Target: a lattice parameter c of 6.222 Å for Ni5Ge3 (C2/c), within 0.010 Å. Variable: pressure. Method: PET-OMAD-S in UPET. Only the following settings are available: 0, 5, 10, 15 and 20 GPa.

First run: 0 GPa, giving 6.285 Å.

Because pressure usually shortens the lattice parameters and the current value is too high, the next setting to try is 5 GPa. This yields 6.221 Å.

The tolerance is met. The search stops here.